Finding the pressure at which LaNbAlPbO6 (F-43m) reaches the wanted volume per atom

Using r2SCAN in the unnamed code, we search for the pressure at which the volume per atom of LaNbAlPbO6 (F-43m) equals 11.5 Å³ within 0.1 Å³. Only the settings 0, 5, 10 and 20 GPa are available for runs.

The first result, at 5 GPa, is 11.8 Å³.

So far the result is too high, and pressure lowers the volume per atom. The search therefore moves to 20 GPa, giving 11.1 Å³.

By a straight line through the last two points, the target lies near 11.4 GPa. At 10 GPa, the closest available, the result is 11.5 Å³.

The result meets the target of 11.5 Å³ within tolerance, and the search is complete.

All runs described above, in the order made:

| pressure (GPa) | volume per atom (Å³) |
|---|---|
| 5 | 11.8 |
| 20 | 11.1 |
| 10 | 11.5 |